# Which of the crystals that contain palladium has the wanted density

Problem: which of the 10 crystals that contain palladium has a density of 15.7 g/cm³, to within 0.4 g/cm³? The density is calculated with LDA in SIESTA 5.4.2, one candidate at a time. The candidates are listed below with their mean atomic mass, which is known beforehand.

| candidate | mean atomic mass (u) |
|---|---|
| Li2AlPd (F-43m) | 36.82 |
| Mn2AuPd (Heusler) | 103.32 |
| Sc2ZnPd (Heusler) | 65.43 |
| Ni2PdPtSi4 (Pm) | 66.40 |
| PdPt (P4/mmm) | 150.75 |
| Ni2PdPt2 (Cm) | 122.79 |
| PdPtTeS (Pmm2) | 115.29 |
| Ag3Pd3Sn2 (Pm) | 110.04 |
| Ni2PdRuGe4 (Pm) | 76.92 |
| PdPtSi (P-62m) | 109.86 |

We are guided by earlier results for crystals that contain palladium: where the mean atomic mass is higher, the density is mostly higher as well.

Starting with PdPtTeS, the calculated density is 8.8 g/cm³. The value is too low. Moving to a higher mean atomic mass, PdPt (150.75 u) gives 17.4 g/cm³. Above target, so the next candidate has a lower mean atomic mass. This is Ni2PdPt2, at 122.79 u, giving 15.8 g/cm³. That matches the target within the tolerance, and the search is complete after three runs.